Targeting a prescribed mean nearest-neighbour distance of BiS (P-3m1) via the shear strain between [1-100] and [0001]

The target is a mean nearest-neighbour distance of 2.8162 Å ± 0.0004 Å for BiS (P-3m1). The shear strain between [1-100] and [0001] is varied and each setting is evaluated with r2SCAN+D3(BJ) in GPAW 26.7.0. Calculations are available only at the following settings: 0, +1.2, +2.4 and +3.6 %.

The first run, at 0 %, gives 2.8213 Å. An extreme setting was tried first. Its result was too high, which leaves only the settings on one side of it. Of these, +1.2 % is run next and gives 2.8187 Å. A linear fit to the two most recent results places the target near +2.4 %. At +2.4 %, the nearest setting available, the result is 2.8160 Å. This agrees with the target within the tolerance. The search ends after three runs.